## Exercise: choosing among crystals of two elements by elastic constant C11

Exercise: which of 11 crystals of two elements has an elastic constant C11 of 372.94 GPa, within 10.00 GPa? The elastic constant C11 is calculated with LDA in VASP, one candidate at a time.

Start from mean nearest-neighbour distance, known for each candidate from earlier calculations.

| candidate | structure | mean nearest-neighbour distance (Å) |
|---|---|---|
| AuSb2 | fluorite | 2.9163 |
| Cd2Ge | antifluorite | 2.7775 |
| Mg2C | antifluorite | 2.3239 |
| AlRu | P2_13 | 2.4338 |
| AlCo | CsCl type | 2.4237 |
| AlN | rock salt | 2.0091 |
| WAs | I4_1md | 2.5341 |
| LaTe | rock salt | 3.1756 |
| FePd | CsCl type | 2.5672 |
| MnZn | CsCl type | 2.5129 |
| TlAg | P4/mmm | 3.0161 |

Guide: in earlier results for crystals of two elements, the elastic constant C11 is mostly lower where the mean nearest-neighbour distance is larger. The search begins with AuSb2, giving 103.30 GPa. The result is below the target, so we move to a smaller mean nearest-neighbour distance and take Mg2C, at 2.3239 Å. Result: 301.93 GPa. A straight line through the last two results puts the target at a mean nearest-neighbour distance of about 2.1121 Å. Of the crystals left, AlN comes nearest (2.0091 Å), and it gives 483.49 GPa. Solution. To reach 372.94 GPa, the wanted crystal would need a mean nearest-neighbour distance between 2.0091 Å and 2.3239 Å, as follows from the results and the search rule. No untried candidate falls in this interval, and the search closes here. The closest value obtained was 301.93 GPa, for Mg2C.